Calculations with PET-OMAD-S in UPET are used to determine the biaxial strain in the (001) plane at which In5CuSe8 (P-42m) has a volume per atom of 27.6 Å³, within 0.1 Å³. Calculations are available only at -2, -1, 0, +1 and +2 %, so the question can be answered only for these settings.

The first run, at +1 %, gives 27.4 Å³.
It is known that stretching a crystal usually gives it more volume. With the current value too low, the search therefore continues at +2 %, where the result is 27.7 Å³.
This lies within the tolerance, and the search ends.
Between the runs, interpolation gives about +1.67 % as the setting for exactly 27.6 Å³.